Tuning the transverse strain of CoNi2PtSi4 (Pm) by strain along [100] under uniaxial stress

The transverse strain of CoNi2PtSi4 (Pm) should come to 0.635 %, within 0.080 %. The strain along [100] under uniaxial stress that achieves this is sought with PET-OMat-S in UPET. The available settings are -2, -1, +1 and +2 %, and nothing in between can be run.

Run one: +1 %, giving −0.407 %. The value so far is too low. Since a crystal that is stretched in one direction usually shrinks across it, the next setting is −1 %. It gives 0.383 %. A straight line through the last two runs reaches the target near −1.6 %. The nearest available setting is −2 %, which gives 0.781 %. With −2 % and −1 % adjacent and the target of 0.635 % between their results, the search can go no further. Each misses the tolerance. The closer one is −2 %, giving 0.781 %. A line through both results meets the target at about −1.6 %.

Every run mentioned so far is collected in the following table, first to last.

| strain (%) | transverse strain (%) |
|---|---|
| 1 | −0.407 |
| −1 | 0.383 |
| −2 | 0.781 |